We look for the strain along [001] under uniaxial stress that brings the minimum direct gap of ZnHgSe2 (Cm) to 0.727 eV. A deviation of 0.004 eV is allowed. The method is LAK, in VASP 6.6.1. All structures had been relaxed with r2SCAN first. That is a different method from the one used here. We can run the calculation at -1, 0, +1 and +2 % only.

First run: 0 %. Result: 0.698 eV.

Too low. One point cannot show the direction. We try -1 % and get 0.725 eV. The result is close enough to 0.727 eV. The search ends after two runs.